This search identifies, among 10 lanthanum-doped crystals, a crystal whose substitution energy equals 2.246 eV within 0.100 eV, calculating one candidate at a time (MACE-MPA-0, MACE 0.3.16). From earlier calculations, the candidates have the following changes in volume per atom:

| candidate | crystal structure | defect | change in volume (%) |
|---|---|---|---|
| YOs2 | P6_3/mmc | La-doped, cell of 36 atoms | 0.574 |
| Li | bcc | La-doped, cell of 54 atoms | 1.453 |
| In | bcc | La-doped, cell of 32 atoms | -0.271 |
| YGa3 | Cu3Au type | La-doped, cell of 32 atoms | 1.676 |
| BaAu5 | P6/mmm | La-doped, cell of 36 atoms | -0.925 |
| ZrHfO4 | Pban | La-doped, cell of 24 atoms | 5.258 |
| Hf3TiO8 | I-42m | La-doped, cell of 24 atoms | 8.147 |
| Ba3P | P6_3/mcm | La-doped, cell of 24 atoms | -3.610 |
| SrHfC3N6 | R3 | La-doped, cell of 44 atoms | -1.063 |
| CeB6 | Pm-3m | La-doped, cell of 28 atoms | 1.226 |

For lanthanum-doped crystals, earlier results link a larger change in volume per atom mostly to a higher substitution energy. This guides the selection.

First, La-doped YGa3 is calculated: 0.258 eV. The result falls short of the target. Next is La-doped Hf3TiO8, with a larger change in volume per atom of 8.147 %, which yields 2.313 eV. With this result, the crystal matching 2.246 eV is found.